**Identifying a crystal with the required band gap from among crystals of three elements**

We require a crystal, from 11 crystals of three elements, whose band gap is 0.8 eV (tolerance 0.2 eV). Each candidate is calculated in turn with VASP 6.6.1 at the PBEsol level.

Previous calculations provide the volume per atom for each candidate, as follows.

```
candidate,structure,volume per atom (Å³)
Sn2PbSb4,P1,30.09
Ga3InP4,P-43m,21.35
Ge2PbP2,Cc,22.89
CaH2O2,P-3m1,10.38
K4InP2,R-3m,36.37
BaTiO3,R3m,12.84
GaAlAs2,R3m,22.83
LuAsF6,R-3,10.90
KZr4As3,R-3m,25.07
LaAgS2,R-3m,21.89
Na3HSe,Pm-3m,18.20
```

The selection draws on earlier results for crystals of three elements, in which a larger volume per atom has mostly been accompanied by a smaller band gap.

First candidate: CaH2O2, giving a band gap of 4.1 eV. The value exceeds the target. We therefore moved to KZr4As3, whose volume per atom is larger at 25.07 Å³, and obtained 0.0 eV. The last two results, joined by a straight line, point to a volume per atom of about 22.20 Å³. LaAgS2, with 21.89 Å³, is the closest remaining candidate and gives 2.2 eV. The straight line through the two latest results meets the target at a volume per atom of about 23.91 Å³. Among the remaining crystals Ge2PbP2, with 22.89 Å³, is closest, and its result is 0.0 eV. This is below the target, so a crystal with a smaller volume per atom was chosen next: GaAlAs2, whose volume per atom is 22.83 Å³. It gives 0.8 eV. This crystal meets the requirement, and no further candidates need checking.